The task is to find the share of Zn replaced by Mg at which ZnO (rock salt) has a refractive index of 1.920, within 0.030. The runs use PBE in VASP. The set of possible settings is fixed. It consists of 0, 25, 50, 75 and 100 %.

At 25 %, the first run gives 2.217.

Too high. A single run cannot tell which way to go. The next run is at 0 %: 2.356.

A straight line through the last two runs reaches the target at about 78 %. The nearest available setting is 75 %. It gives 1.930.

The result is close enough to the target 1.920. No further run is needed.